The aim is to find the biaxial strain in the (001) plane at which Co2SiO4 (spinel) attains an in-plane stress of -5.00 GPa, to within 0.90 GPa. Calculations with rigid-ion Morse in LAMMPS provide the answer. Runs are available at -3, -1.5, +1.5 and +3 % and at no other settings.

The first run, at +1.5 %, gives 3.96 GPa. The value so far is too high. Since more stretching needs more tensile stress, the search moves to -3 %, which gives -10.43 GPa. Drawing a straight line through the two latest results puts the target near -1.3 %. At -1.5 %, the closest setting on offer, the result is -4.76 GPa. This is within the tolerance of the target value, so the search ends.